## A crystal with a target effective hole mass among crystals that contain tellurium

The question is which of 13 crystals that contain tellurium has an effective hole mass of 0.25 mₑ, within 0.02 mₑ. The effective hole mass is calculated with GLLB-SC in GPAW, one candidate at a time. Structure relaxation was done earlier, with PBEsol. The band gap for each candidate, from earlier calculations:

```
candidate      structure  band gap (eV)
MgCd3TeSe3          P3m1           1.60
SiTe2              I-42d           1.56
Na2Te       antifluorite           4.55
Mg4Te3Se              Cm           4.10
Zn3TeS2               R3           2.01
Cd3Te2S             Imm2           1.32
Pb3Te2S           I4/mmm           0.71
Zn3Te2S            I-4m2           1.94
ZnCdSiTe4           Ama2           2.32
Zn4TeSe2S           Pmm2           2.04
MgZn5Te6            P3m1           2.16
CdTe         zinc blende           1.46
CdHgSnTe4            I-4           0.50
```

Earlier results for crystals that contain tellurium show that those with a larger band gap mostly have a larger effective hole mass. I used this to choose the candidates.

For MgZn5Te6, the first candidate, the result is 0.29 mₑ. The result is above the target, so I took Zn3TeS2, with a smaller band gap of 2.01 eV. It gives 0.38 mₑ. Against the rule of thumb, Zn3TeS2 moved the value away from the target. The band gap evidently does not decide alone. I continued from there. Since the value is too high, the next choice is Cd3Te2S, whose band gap is smaller at 1.32 eV. The result is 0.23 mₑ. That meets the target of 0.25 mₑ, and the search stops after three runs.